Task: find the biaxial strain in the (0001) plane at which MgCdSeS (P3m1) has a mean nearest-neighbour distance of 2.5012 Å, give or take 0.0008 Å. Each run uses PET-MAD-S 1.6 in UPET. Bear in mind that the runs are limited to -0.75, 0, +0.75 and +1.5 %.

We start at 0 %. The result is 2.5056 Å. So far the value is too high. Since stretching a crystal usually moves its atoms apart, the search moves to -0.75 %. The result is 2.5010 Å. This meets the target of 2.5012 Å. We stop here. To hit 2.5012 Å exactly, one would need about -0.717 %, by interpolation between the runs.